The objective was a strain normal to the plane of 0.9 % (tolerance 0.1 %) for BaTiO3 (cubic perovskite), adjusted through the biaxial strain in the (001) plane. Runs were done in UPET 0.3.1 with PET-MAD-S 1.6. Runs were restricted to -1.5, -0.75, +0.75 and +1.5 %.

A first calculation at +1.5 % returned -1.0 %. Because a crystal that is stretched in a plane usually gets thinner across it, and because the value so far was too low, the search continued with +0.75 %. This run gave -0.5 %. By linear estimate from the two latest runs, the target lay near -1.35 %. The next run used -1.5 % and gave 1.1 %. Since the results at -1.5 % and +0.75 % bracketed the target, the next run was at -0.75 %, between them. This gave 0.5 %. Although 0.9 % fell between the results for -1.5 % and -0.75 %, neither was within the tolerance, and these two settings were adjacent. The closest run was -1.5 %, which gave 1.1 %. By linear interpolation, the target corresponded to about -1.25 %.

All runs from the steps above were collected in the table below, earliest first.

```
strain (%)  normal strain (%)
1.5                      -1.0
0.75                     -0.5
-1.5                      1.1
-0.75                     0.5
```